Finding the pressure that gives SrSnO3 (cubic perovskite) a chosen volume per atom

For SrSnO3 (cubic perovskite), we search for the pressure that brings the volume per atom to 12.67 Å³, allowing a deviation of 0.06 Å³. All runs use PET-OMat-S in UPET. Only the following settings are available for runs: 0, 4, 8 and 16 GPa.

Starting at 0 GPa, we find 13.91 Å³. Because pressure lowers the volume per atom, a result that is too high points toward 4 GPa. Running at 4 GPa, we obtain 13.55 Å³.

From a straight line through the last two points we estimate 13.8 GPa. The closest setting available is 16 GPa, giving 12.70 Å³. Since this is within the tolerance, the search is finished after three runs.